Share of Se replaced by Te required for a target volume per atom in Cd4Se3S (Pmm2)

Calculations with LDA in VASP are used to find the share of Se replaced by Te at which Cd4Se3S (Pmm2) has a volume per atom of 27.8 Å³, within 0.2 Å³. Runs are restricted to 0, 33.3, 66.7 and 100 %.

At 0 %, a value of 26.5 Å³ is obtained in the first run.

The first run was made at one end of the available settings, and its value was too low. Only settings on one side remain, so 33.3 % was run next. It gave 27.8 Å³. The result is close enough to 27.8 Å³, so the search is ended. In total, two runs were made.